**A target formation energy among crystals that contain tantalum**

We're looking through 12 crystals that contain tantalum for a formation energy of −1.0369 eV/atom, with a tolerance of 0.0800 eV/atom. The formation energy of each candidate is calculated with PBEsol in Quantum ESPRESSO as we go.

We can write down the mean nearest-neighbour distance for each candidate, since earlier calculations already give it:

| candidate | structure | mean nearest-neighbour distance (Å) |
|---|---|---|
| Ta3W2N5 | P-6m2 | 2.20 |
| TaNbS2F4 | P4/mmm | 2.10 |
| TaIrSn | half-Heusler | 2.67 |
| Rb3TaNb2O9 | Cm | 2.09 |
| Ta5AlSiC3 | R3m | 2.29 |
| Ta6CuAu | Pm-3 | 2.63 |
| Ta4Nb3C7 | R3m | 2.22 |
| TaN | I4_1md | 2.21 |
| TaNbVCN2 | Pm | 2.05 |
| Ta6CN5 | P2/m | 2.17 |
| Ta5Mo3 | P4/mmm | 2.75 |
| TaNb3P4 | C2 | 2.52 |

Because earlier results for crystals that contain tantalum show a larger mean nearest-neighbour distance mostly paired with a higher formation energy, the mean nearest-neighbour distance guides which candidate to try.

The search opens with Rb3TaNb2O9, with a formation energy of −2.5855 eV/atom. This undershoots. The search turns to Ta6CuAu, whose mean nearest-neighbour distance is larger at 2.63 Å. The result is 0.0232 eV/atom. That is too high, so a crystal with a smaller mean nearest-neighbour distance comes next: Ta5AlSiC3, with a mean nearest-neighbour distance of 2.29 Å. It gives −0.6088 eV/atom. The value is too high. A crystal with a smaller mean nearest-neighbour distance is taken next, Ta6CN5 (2.17 Å), and gives −1.0279 eV/atom. So the search ends at Ta6CN5, with −1.0279 eV/atom, after four runs.